In this search, the setting that changes is the share of Sb replaced by As, and the goal is a longitudinal speed of sound of 5.4 km/s for Al4BSb5 (Imm2), within 0.1 km/s. All runs use SevenNet-0 in SevenNet. It helps to keep in mind that the calculations cover just 40, 60, 80 and 100 %, and nothing beyond these settings.

We begin at 40 %, which gives 4.6 km/s. The first run already used a setting at one end of the available range, and its result came out too low. That leaves only settings on one side to try, so the next run uses 60 %. It gives 5.1 km/s. A straight line through the last two runs reaches the target at about 72 %. The nearest available setting is 80 %, which gives 5.2 km/s. The direction was right and the step too small. At 100 %, further along, the result is 5.5 km/s. This result is within the tolerance, which brings the search to an end. The runs also allow an interpolated estimate: exactly 5.4 km/s at about 93.3 %.